Which of 13 crystals that contain aluminium has a band gap of 1.680 eV, within 0.100 eV? We calculate the band gap for one candidate at a time, using HSEsol in VASP. Before these calculations, the structures had been relaxed with a different method, PBE.

The following table lists the mean atomic mass of the candidates, which is already known.

| candidate | structure | mean atomic mass (u) |
|---|---|---|
| Al2InP2N | P3m1 | 41 |
| Al2Ga3Sb5 | R3m | 87 |
| YAlN2 | R-3m | 36 |
| Al2GaSbAs2 | P3m1 | 66 |
| AlGa2N3 | P-3m1 | 35 |
| Al2SbAs | R3m | 63 |
| Al2SbP | R3m | 52 |
| ScAlGaN3 | P3m1 | 31 |
| ScAlN2 | Pna2_1 | 25 |
| YAlIn2N4 | P3m1 | 50 |
| Al5InSb6 | P31m | 82 |
| AlIn3As4 | P-43m | 84 |
| YAl2GaN4 | P3m1 | 34 |

Among crystals that contain aluminium, a higher mean atomic mass mostly goes with a smaller band gap. This is known from earlier results. It guided my choice.

We start with AlIn3As4. The result is 0.694 eV. That value is too low. We move to a lower mean atomic mass and take Al2GaSbAs2, whose mean atomic mass is 66 u. The result is 0.580 eV. The result for Al2GaSbAs2 moved away from the target. This goes against the rule of thumb. So mean atomic mass is not all that counts. We continue the search. Since the result is too low, we look for a lower mean atomic mass. YAlIn2N4 has 50 u. Its result is 1.611 eV. The value is close enough to 1.680 eV. This crystal is the answer.